To find the thickness of a film with (110) faces at which the minimum direct gap of CdSe (zinc blende) comes to 1.061 eV (within 0.040 eV), I ran LDA calculations in Quantum ESPRESSO. For the structures themselves, a prior relaxation with r2SCAN was used. Settings other than 4.4, 6.6, 8.8 and 11 Å could not be run, so only those values are covered.

I began at 6.6 Å and got 1.311 eV.

Since the value is too high and a single point gives no direction, I tried 11 Å next, which gives 1.046 eV.

With that, the target is met within tolerance and no further runs are needed.